The aim is to find the biaxial strain in the (001) plane at which BaSrZrSnO6 (F-43m) attains a minimum direct gap of 4.333 eV (tolerance 0.030 eV). Calculations with RPBE in SIESTA 5.4.2 are used to answer this. The crystal structures had been relaxed beforehand with PBEsol. Calculations are available only at the following settings: -1.2, 0, +1.2 and +2.4 %.

The first run, at +2.4 %, gives 3.935 eV. An extreme setting was used for the first run, and the resulting value fell short of the target. The remaining settings all lie on one side of it. Of these, 0 % came next and gave 4.335 eV. The value is sufficiently close to the target of 4.333 eV, and the search is complete after two runs. Interpolation between the calculated points gives about +0.01 % for a value of exactly 4.333 eV.